### Dependence of the in-plane stress of Al2Ga3InSb6 (P31m) on the biaxial strain in the (0001) plane and search for a target value

The aim is to identify the biaxial strain in the (0001) plane for which the in-plane stress of Al2Ga3InSb6 (P31m) equals -1.6 GPa to within 0.3 GPa. This is addressed by calculations with VASP at the PBEsol level. Runs are possible at -2.4, -1.2, +1.2 and +2.4 % only, and no other settings were considered.

At -2.4 %, a value of -2.9 GPa is obtained. The last value was found to be too low. This points to the side of -1.2 %, because more stretching needs more tensile stress, and a value of -1.4 GPa was obtained with that setting. This is within the tolerance of the target, -1.6 GPa, and the search was ended after two runs.